Among 11 sheets that contain chlorine, one with an electron affinity of 2.66 eV is wanted. Results within 0.09 eV count as a match. The electron affinity comes from PBEsol+D3(BJ) calculations in GPAW 26.7.0, done for one candidate after another. The structures used here come from an earlier relaxation with PBE+D3(BJ).

Earlier calculations provide the band gap of all candidates. These values are listed below.

| candidate | form | band gap (eV) |
|---|---|---|
| LiBiCl4 | 2 layers | 2.76 |
| Cd3HgBr3Cl5 | single layer | 2.71 |
| BiClO | 3 layers | 2.52 |
| ZnCd2Cl6 | 2 layers | 3.73 |
| ZnCdCl4 | single layer | 4.14 |
| LiBiBr2Cl2 | 5 layers | 2.50 |
| AlCl3 | 3 layers | 5.16 |
| Mg2BrCl3 | single layer | 5.78 |
| Bi2BrClO2 | 2 layers | 2.21 |
| Cd2HgCl6 | 2 layers | 2.74 |
| CaCdCl4 | single layer | 4.02 |

Earlier results for sheets that contain chlorine show a trend. Those with a larger band gap mostly have a smaller electron affinity. We use this to guide the choice.

The first candidate is Mg2BrCl3. Its electron affinity comes out as 2.38 eV. The last result is below the target. So I looked for a smaller band gap. AlCl3 has a band gap of 5.16 eV and gives 2.62 eV. This crystal meets the target. No further candidates need to be checked.